Among 12 crystals that contain gallium, I searched for one with a mean nearest-neighbour distance of 2.5221 Å, to within 0.0200 Å, calculating candidates one by one with PBEsol in VASP 6.6.1. Below are the candidates with their known mean atomic mass.

| candidate | structure | mean atomic mass (u) |
|---|---|---|
| Al2Ga2In3As7 | R3m | 75.9 |
| Ga3In3As5P | P1 | 79.9 |
| GaAg2Si2B | P-6m2 | 58.7 |
| AlGa3In2Sb5As | Cm | 95.8 |
| Al2GaSb2As | P3m1 | 73.7 |
| Ga2CuAgTe2SeS | P1 | 84.6 |
| Al2GaBSb4 | P3m1 | 77.7 |
| Sc2Ga2InN5 | R3m | 41.4 |
| AlGa4In2As7 | Imm2 | 75.7 |
| Al2Ga2Bi2SbP | C2 | 95.5 |
| GaN | wurtzite | 41.9 |
| Ga2In3Sb2As3 | R3m | 95.2 |

For crystals that contain gallium, earlier results suggest that the mean nearest-neighbour distance is mostly larger when the mean atomic mass is higher. I pick the next candidate with this in mind.

1. I start with AlGa4In2As7, which gives 2.4959 Å.
2. That is too low, so I take a crystal with a higher mean atomic mass: Al2GaBSb4, with 77.7 u. It gives 2.5162 Å.

I stopped here, since this crystal fits the target of 2.5221 Å.